Searching crystals that contain magnesium for a target band gap

Which of 11 crystals that contain magnesium has a band gap of 1.1 eV, within 0.2 eV? We calculate the band gap with LDA in SIESTA, one candidate after another. The following table shows the mean nearest-neighbour distance of each candidate, taken from earlier calculations.

| candidate | mean nearest-neighbour distance (Å) |
|---|---|
| MgZnNi2 (Heusler) | 2.481 |
| Mg2Zn2Te3S (Pmm2) | 2.528 |
| MgAlGaO4 (Imma) | 1.928 |
| MgHg2S3 (P3m1) | 2.489 |
| MgZnMo2O8 (P2) | 1.855 |
| BaMg3O4 (Pm-3m) | 2.372 |
| MgF2 (fluorite) | 2.114 |
| Mg2SnSe2O2 (Cm) | 2.126 |
| MgGeO2 (Cm) | 1.977 |
| MgZn2In2O6 (R3m) | 1.989 |
| MgIn2O4 (spinel) | 2.069 |

For crystals that contain magnesium, earlier results link a larger mean nearest-neighbour distance to a mostly smaller band gap, and the search relies on this link.

The first candidate is MgZn2In2O6, and its band gap comes out as 0.6 eV.

The result is too low. A smaller mean nearest-neighbour distance points to MgGeO2, with 1.977 Å, and the calculation gives 1.1 eV.

The result matches the target within the tolerance, which identifies this crystal as the one sought.